## The formation energy of crystals of four elements and the search for a wanted value

We seek, among 10 crystals of four elements, a crystal with a formation energy of -0.3802 eV/atom to within 0.0300 eV/atom. Each candidate is calculated in turn with PBE, using GPAW.

Earlier calculations provide the mean nearest-neighbour distance for every candidate, as collected below.

| candidate | structure | mean nearest-neighbour distance (Å) |
|---|---|---|
| Ge2BiSb3Te8 | Cm | 2.9829 |
| SrMoSnO6 | P312 | 2.0260 |
| Pb3TeSeS | Imm2 | 3.0440 |
| Al2InBi2As | Cm | 2.6312 |
| In3Au7Sn2Bi3 | P3m1 | 2.8982 |
| ZrHfTa2Si4 | Pmm2 | 2.7347 |
| NaSbTeSe | R3m | 2.9930 |
| ScTaGe2S6 | Fm-3m | 2.6081 |
| MgAlSe2I | P2/m | 2.6244 |
| Nb2GaCoS2 | Pm | 2.3458 |

Earlier results for crystals of four elements show that those with a larger mean nearest-neighbour distance mostly have a higher formation energy as well, and this guides the choice among the candidates.

The search starts with ZrHfTa2Si4, and the result is -0.3277 eV/atom.

To bring the result down, a crystal with a smaller mean nearest-neighbour distance is chosen, namely Al2InBi2As at 2.6312 Å, and it yields -0.0796 eV/atom.

That Al2InBi2As moves the result away from the target runs against the rule of thumb and indicates that more than the mean nearest-neighbour distance is involved. The search continues from here. Since the result exceeds the target, we turn to a smaller mean nearest-neighbour distance and take Nb2GaCoS2, with 2.3458 Å, which gives -0.6292 eV/atom.

Since the result falls short of the target, we turn to a larger mean nearest-neighbour distance and take ScTaGe2S6, with 2.6081 Å, which gives -0.3722 eV/atom.

With this value inside the tolerance, the crystal in question has been found.